The volume per atom of Sr2TiSnO6 (I4/m) should come to 13.167 Å³, give or take 0.040 Å³. We vary the biaxial strain in the (001) plane and compute the volume per atom with PBE in GPAW. The search is limited to -2.4, -1.2, 0, +1.2 and +2.4 %. Runs at other settings are not possible.

At 0 %, the first run gives 12.936 Å³. So far the result is too low. We know that stretching a crystal usually gives it more volume. This points to +1.2 %, which gives 13.140 Å³. That is close enough to 13.167 Å³. The search stops after two runs.